Using PBEsol in GPAW, runs on NbC (rock salt) are made at several values of thickness of a film with (001) faces until the work function comes to 3.778 eV, within 0.005 eV. No settings other than 6.7, 8.9, 11.1 and 13.3 Å could be computed in this series.

Starting at 8.9 Å, the calculation yielded 3.660 eV.
The value falls short of the target, and one run alone does not indicate the direction. A second run at 13.3 Å gave 3.789 eV.
With the target between the values at 8.9 Å and 13.3 Å, the intermediate setting 11.1 Å was tried. It gave 3.776 eV.
This result falls within the accepted tolerance around the target of 3.778 eV. No further setting was tested.